Target: a strain normal to the plane of 0.8 % for Zr3HfMo2N6 (P-3m1), within 0.1 %. Variable: biaxial strain in the (11-20) plane. Method: PBEsol in VASP 6.6.1. Runs can be made only at -1, -0.5, +0.5 and +1 %. Settings in between cannot be run.

The first run is at +1 %. It gives -0.7 %. Because a crystal that is stretched in a plane usually gets thinner across it and the current value is too low, the next setting to try is -0.5 %. This yields 0.4 %. A straight line through the last two runs reaches the target at about -1.05 %. The nearest available setting is -1 %. It gives 0.8 %. The value 0.8 % at -1 % is within tolerance. The search ends after three runs.